How pressure controls the volume per atom of KNi2Se2 (I4/mmm)

Calculations in VASP with r2SCAN are used here. They should find the pressure at which KNi2Se2 (I4/mmm) reaches a volume per atom of 18.86 Å³, within 0.08 Å³. Each run must use one of the listed settings. These are 0, 1.5, 3 and 4.5 GPa.

Run one is at 1.5 GPa. It yields 19.34 Å³.

Here the result is too high. It is known that pressure lowers the volume per atom. Following this, we try 4.5 GPa. It yields 18.38 Å³.

The linear estimate from the last two runs is 3.0 GPa. Nearest to that is 3 GPa, which gives 18.82 Å³.

Close enough. The target of 18.86 Å³ is reached, and the search ends after three runs.